# Locating a target lattice parameter c among crystals with the rutile structure

The search concerns 13 crystals with the rutile structure, of which one with a lattice parameter c of 3.93 Å (within 0.03 Å) is wanted. Each lattice parameter c is calculated separately with CHGNet 0.3.0 in the chgnet package.

Each candidate is listed below with its mean atomic mass, known in advance.

| candidate | mean atomic mass (u) |
|---|---|
| SnO2 | 50 |
| Ti2N | 37 |
| NbO2 | 42 |
| RuS2 | 55 |
| TiS2 | 37 |
| PbO2 | 80 |
| RuSe2 | 86 |
| PdO2 | 46 |
| MgH2 | 9 |
| SiO2 | 20 |
| NiF2 | 32 |
| RuO2 | 44 |
| MgF2 | 21 |

It is known from earlier results for crystals with the rutile structure that the lattice parameter c is mostly larger when the mean atomic mass is higher. The search is directed accordingly. The search starts with RuO2, giving 3.16 Å. The result falls short of the target, and a candidate with a higher mean atomic mass is therefore chosen, namely RuSe2 (86 u). It yields 3.94 Å. The crystal sought is thus found after two runs.